**Determination of the biaxial strain in the (001) plane at which CoNi3Si2Ge2 (Pm) attains a specified mean nearest-neighbour distance**

A value of the biaxial strain in the (001) plane is sought for which CoNi3Si2Ge2 (Pm) has a mean nearest-neighbour distance of 2.2867 Å, within 0.0010 Å. The mean nearest-neighbour distance is calculated with PBEsol using SIESTA 5.4.2. The available settings are restricted to -1.2, 0, +1.2 and +2.4 %.

At +2.4 %, a value of 2.3136 Å is obtained.

The current value being too high, the next setting is taken on the side indicated by the fact that stretching a crystal usually moves its atoms apart. At 0 %, 2.2951 Å is found.

On a straight line through the last two results the target lies near −1.1 %. This is approximated by −1.2 %, which gives 2.2865 Å.

Agreement with the target within the tolerance is reached, and the search is closed, three runs having been made.